Search over strain along [100] under uniaxial stress for a target minimum direct gap of HfTiSi2S8 (I-4m2)

The aim is to find the strain along [100] under uniaxial stress at which HfTiSi2S8 (I-4m2) has a minimum direct gap of 1.16 eV, within 0.01 eV. Each run is a PBEsol calculation in the unnamed code. The choice of setting is restricted to -2.25, -1.5, -0.75 and 0 %.

At −2.25 %, the result is 1.23 eV.

Too high at the extreme setting, so the next run moves inward. At −1.5 % the result is 1.19 eV.

From the last two runs, a linear estimate gives roughly −0.94 %. The closest setting that can be used is −0.75 %. It yields 1.16 eV.

That meets the target of 1.16 eV. Search complete.